## Screening films with (110) faces that contain tungsten by density of states near the Fermi level

Goal: a density of states near the Fermi level of 0.67 states/eV per atom, within 0.02 states/eV per atom, among 8 films with (110) faces that contain tungsten. The density of states near the Fermi level comes from PBE calculations in SIESTA 5.4.2, one candidate at a time.

The mean nearest-neighbour distance of each candidate is known from earlier calculations and is listed below.

| candidate | crystal structure | film | mean nearest-neighbour distance (Å) |
|---|---|---|---|
| Nb2W3(110) | – | 11 Å, Nb at the surface | 2.76 |
| W(110) | – | 11 Å, W at the surface | 2.71 |
| WMoN(110) | I4_1md | 6.0 Å | 2.02 |
| Ti2W3(110) | – | 11 Å, Ti at the surface | 2.73 |
| WMo(110) | – | 9 Å, W at the surface | 2.69 |
| Cr3Co5W2(110) | – | 9 Å, W at the surface | 2.46 |
| WP(110) | I4_1md | 5.7 Å | 2.40 |
| Ta2W3(110) | – | 11 Å, Ta at the surface | 2.76 |

The choice is guided by earlier results for films with (110) faces that contain tungsten. In these, crystals with a larger mean nearest-neighbour distance mostly have a lower density of states near the Fermi level.

1. WMoN(110) is calculated first and gives 0.82 states/eV per atom.
2. Since the value is too high, a larger mean nearest-neighbour distance is needed. WP(110) has 2.40 Å and gives 0.77 states/eV per atom.
3. Too high, so I pick Cr3Co5W2(110), whose mean nearest-neighbour distance is larger at 2.46 Å. Its result is 1.18 states/eV per atom.
4. Against the tendency, Cr3Co5W2(110) moved the value away from the target. Mean nearest-neighbour distance is clearly not all that counts. I continue. Since the value is too high, a larger mean nearest-neighbour distance is needed. Nb2W3(110) has 2.76 Å and gives 0.68 states/eV per atom.

The search is complete after four runs, since this crystal is the one that was looked for.